I search for the strain along [100] under uniaxial stress at which the minimum direct gap of HfWO5 (Pm) comes to 0.74 eV, accepting a deviation of 0.02 eV. Each run is a PBE calculation in VASP. I can only carry out calculations at 0, +0.75, +1.5 and +2.25 % and at no other setting.

Starting at +0.75 %, I get 0.89 eV.

Since the result is too high and a single run shows no direction, I add a run at +2.25 %. It yields 1.17 eV.

I draw a straight line through the last two results. It meets the target near -0.05 %, so I run at 0 %, the closest setting, and get 0.75 eV.

The result lies within the tolerance, and I end the search.